Calculations with PET-OMAD-S in UPET 0.3.1 determine at which share of Ga replaced by Al the mean nearest-neighbour distance of Sc3Ga2N5 (I4/mmm) reaches 2.128 Å within 0.002 Å. The accessible settings are limited to 0, 25, 50, 75 and 100 %.

A first run at 100 % gives 2.114 Å. The value from the first run, made at an extreme setting, is below the target. The search therefore moves to the settings on one side, starting with 50 %, which gives 2.129 Å. This is within tolerance of the target, and the search ends.